We seek the strain along [001] under uniaxial stress for which the mean nearest-neighbour distance of ScAl2GaN4 (P4mm) equals 1.9904 Å within 0.0020 Å. The calculations are done with PET-MAD-S 1.6 using UPET 0.3.1. Only the settings -1, 0, +1 and +2 % were available for the runs.

At 0 %, the calculation yields 2.0010 Å. The result so far is too high. It is known that stretching a crystal usually moves its atoms apart. The next run therefore uses -1 %. It gives 1.9901 Å.

This value meets the target of 1.9904 Å within the tolerance. The search is complete. An interpolation between the runs places an exact value of 1.9904 Å near -0.97 %.